## Locating a specified Young's modulus among crystals that contain oxygen

For 13 crystals that contain oxygen, the Young's modulus is calculated with MACE-MPA-0 in MACE, candidate by candidate, until one reaches 127.98 GPa within 7.00 GPa.

The following table lists the formation energy for each candidate, taken from earlier calculations.

```
candidate   structure  formation energy (eV/atom)
Sr2CuTeO6       Fm-3m                      -1.937
TaNbAl2O8          P2                      -2.996
K8TiPbO8           P1                      -1.801
Ba2SbPO6        Fm-3m                      -2.179
KNaPd4O6          R3m                      -0.891
BaSn2PbO6      P4/mmm                      -1.916
LaYNb2O8           P2                      -3.259
Ga2HgPb2O6       R-3m                      -1.198
MgBe3O4            Cm                      -2.719
TiSiO4         Pmn2_1                      -2.932
Al3In2CuO8         Cm                      -2.275
NbAlCO           P3m1                      -0.950
In2Cu2O5     P6_3/mmc                      -1.087
```

The choice of candidate follows a trend from earlier results for crystals that contain oxygen: where the formation energy is higher, the Young's modulus is mostly lower.

For K8TiPbO8, the first candidate, the result is 37.23 GPa. Since the value is below the target, a crystal with a lower formation energy is chosen next. This is MgBe3O4, at -2.719 eV/atom, and it gives 214.09 GPa. Linear estimate from the last two results: a formation energy of about -2.272 eV/atom. Nearest candidate left: Al3In2CuO8, with -2.275 eV/atom, giving 159.12 GPa. A straight line through the last two results puts the target at a formation energy of about -2.023 eV/atom. Of the remaining candidates, Sr2CuTeO6 comes nearest, at -1.937 eV/atom, and gives 120.26 GPa. With the value too low, Ba2SbPO6 follows, with a lower formation energy of -2.179 eV/atom. It yields 129.12 GPa. This crystal meets the target of 127.98 GPa, found after five runs.